How the volume per atom of Al7Ni (P-6m2) depends on biaxial strain in the (0001) plane: status of the search

I am looking for the biaxial strain in the (0001) plane at which the volume per atom of Al7Ni (P-6m2) comes to 15.73 Å³ (within 0.02 Å³), using PBEsol in Quantum ESPRESSO 7.5. I have set up calculations at 0, +0.75, +1.5 and +2.25 % only. Settings between these values are not possible.

I started at 0 %, which gives 15.24 Å³. The value so far was too low. Since stretching a crystal usually gives it more volume, I moved to +1.5 %, on the side this points to, and obtained 15.55 Å³.

A straight line through the last two runs reaches the target at about +2.37 %. The nearest available setting is +2.25 %, which gives 15.72 Å³. This result lies within the tolerance, and I ended the search at this point.